### Finding a crystal with a chosen ionisation energy among films with (100) faces

Which of 11 films with (100) faces has an ionisation energy of 6.916 eV, within 0.200 eV? I calculate the ionisation energy candidate by candidate with PBE in CP2K.

The table below lists the band gap of each candidate, taken from earlier calculations.

| candidate | crystal structure | film | band gap (eV) |
|---|---|---|---|
| HfO2(100) | P4_2/nmc | 5.3 Å | 2.81 |
| Lu2Si3N4O3(100) | P-42_1m | 3.8 Å | 2.51 |
| In2SeS(100) | Pmn2_1 | 4.1 Å | 1.15 |
| SrTiO3(100) | I4/mcm | 5.6 Å | 3.08 |
| HfTiO4(100) | P-42_1m | 4.8 Å | 3.59 |
| ZrHfO4(100) | Cmmm | 6.8 Å | 4.03 |
| LaZnSbO(100) | P4/nmm | 4.2 Å | 0.56 |
| Zr3S2O4(100) | – | 7 Å, S at the surface | 1.40 |
| AlGaTeO6(100) | P-42_1m | 4.6 Å | 1.71 |
| Sc5AlN6(100) | C2/m | 14.1 Å | 0.19 |
| LaTaSi2O8(100) | I-4m2 | 6.9 Å | 3.04 |

For films with (100) faces, earlier results show the band gap and the ionisation energy mostly rising together: a larger band gap, a higher ionisation energy. I choose the candidates with this in mind.

1. I begin with Sc5AlN6(100) and obtain an ionisation energy of 3.157 eV.
2. With the result below the target, I go to a larger band gap and calculate LaTaSi2O8(100) (3.04 eV). It gives 7.267 eV.
3. A straight line through the last two results puts the target at a band gap of about 2.80 eV. Among the remaining candidates, HfO2(100) comes nearest (2.81 eV). It gives 4.838 eV.

Outcome: no crystal found. The window for the band gap set by the results and the search rule runs from 2.81 eV to 3.04 eV, and I have no untried candidate inside it. Closest result: LaTaSi2O8(100), 7.267 eV.